For Hf2CN (P4/mmm), the aim is to locate the biaxial strain in the (001) plane at which the density equals 13.29 g/cm³ within 0.03 g/cm³. The runs below were done with PBE in SIESTA. For this question the available runs cover -2.4, -1.6, -0.8 and 0 % only.

The search begins at 0 %, where the result is 13.04 g/cm³. The value so far is too low, and since stretching a crystal usually lowers its density, the next setting to try is -1.6 %, which gives 13.38 g/cm³. As the target sits between the results at -1.6 % and 0 %, the next calculation uses -0.8 % from within that range, with the result 13.21 g/cm³. Between the neighbouring settings -1.6 % and -0.8 % the result passes the target of 13.29 g/cm³, but neither of them lands within the tolerance. The best available is -0.8 %, which gives 13.21 g/cm³, and a straight line drawn between the two results meets the target at about -1.18 %.